The question is which of 9 films that contain phosphorus reaches an electron affinity of 5.083 eV, to within 0.050 eV. Each candidate is calculated in turn using PBEsol in Quantum ESPRESSO 7.5. Earlier calculations give the following values of band gap for the candidates.

| candidate | crystal structure | film | band gap (eV) |
|---|---|---|---|
| GaIn2As2P(010) | Imm2 | 4.2 Å | 0.97 |
| Ga3InAs2P2(010) | Cm | 10.0 Å | 0.81 |
| Al2In2As3P(010) | Cm | 8.2 Å | 1.12 |
| Al3In2As3P2(11-20) | R3m | 4.1 Å | 1.83 |
| AlPS4(100) | I-4 | 5.5 Å | 2.78 |
| AlGa2P3(100) | I-4m2 | 5.8 Å | 0.35 |
| Al4GaP5(100) | I-4 | 4.3 Å | 0.69 |
| LiZnPS4(100) | I-4 | 14.3 Å | 2.51 |
| Ga4InAs2P3(010) | Cm | 4.0 Å | 1.65 |

The choice was guided by earlier results for films that contain phosphorus, among which those with a larger band gap mostly have a smaller electron affinity.

We start with Ga3InAs2P2(010), which gives an electron affinity of 4.277 eV. Since the value is too low, the next candidate is AlGa2P3(100), with a smaller band gap of 0.35 eV. Its result is 5.162 eV. Since the value is too high, the next candidate is Al4GaP5(100), with a larger band gap of 0.69 eV. Its result is 5.092 eV. This is within the tolerance, and the search ended after three runs with this crystal.